A target density among crystals that contain silicon

Suppose we want a crystal with a density of 4.400 g/cm³, give or take 0.200 g/cm³, among 12 crystals that contain silicon. We calculate the density of the candidates one by one with rev-vdW-DF2, using CP2K 2026.2. To guide the search, we can use the mean atomic mass of each candidate, which is already known and given in the table.

```
candidate,mean atomic mass (u)
Si4Ge2PbC3 (R3m),50.1
TiSiC2 (Pmm2),25.0
NbWMoSi6 (Fmm2),60.1
Si7GeC6 (R3m),24.4
Si3Ge (P3m1),39.2
Ta2Mo2Si7Ge (P4mm),68.6
HfTiMo2Si4 (Pmm2),66.3
SnGeSiC (Pmm2),57.9
V2CoNiSi8 (R3m),37.0
Si7GeSn2 (R3m),50.7
SrSiS2F2 (Pmn2_1),36.3
ZrSiC2 (P3m1),35.8
```

To choose among the candidates, we relied on a trend seen in earlier results for crystals that contain silicon: a higher mean atomic mass mostly goes with a higher density.

1. The first candidate is Si7GeC6, and its density comes out as 3.361 g/cm³.
2. This is too low, so we next take a crystal with a higher mean atomic mass: ZrSiC2, whose mean atomic mass is 35.8 u. It gives 4.424 g/cm³.

So this is the crystal that was sought, and the search ends at this point.